Among 11 crystals that contain caesium, one with a mean nearest-neighbour distance of 2.9569 Å, within 0.0300 Å, is sought. Each candidate gets a separate r2SCAN calculation in VASP. The mean atomic mass is already known for every candidate:

```
candidate       structure  mean atomic mass (u)
Cs2SnPbBr6          Fm-3m                   107
CsAu3S2             P-3m1                   131
Cs2InAgCl2F4       I4/mmm                    64
CsP2          cubic Laves                    65
Cs2TlAuI6          P4/mmm                   143
Cs2O               rutile                    94
CsKInAgBr6          F-43m                    87
Cs2GeH6             Fm-3m                    38
CsMgBr3          P6_3/mmc                    79
Cs2InAgClF5          I4mm                    62
Cs2PbSe3             C2/m                   118
```

In earlier results for crystals that contain caesium, those with a higher mean atomic mass mostly have a larger mean nearest-neighbour distance. The choice of candidate follows this trend.

The search starts with Cs2GeH6, which gives 1.9954 Å.

Since the result lies below the target, Cs2PbSe3 comes next, with a higher mean atomic mass of 118 u. Its value is 2.9422 Å.

This is the crystal the search was looking for.